## Finding the right strain along [001] under uniaxial stress for the minimum direct gap of Si7Ge (Amm2)

Our aim was to tune the strain along [001] under uniaxial stress until the minimum direct gap of Si7Ge (Amm2) came within 0.005 eV of 0.790 eV. All runs were done in VASP 6.6.1 with r2SCAN. The geometries were relaxed first, using PBEsol, and then kept fixed for these calculations. The runs were limited to -0.5, 0, +0.5 and +1 %, so no other settings were available to us.

The run at 0 % comes out at 0.854 eV.

The value is above the target, but from a single run we do not know in which direction to move. A second run at +0.5 % gives 0.874 eV.

We went in the wrong direction there. Switching to the other side, at −0.5 %, gives 0.788 eV.

We stopped here, since this result is within the tolerance. In total the search took three runs.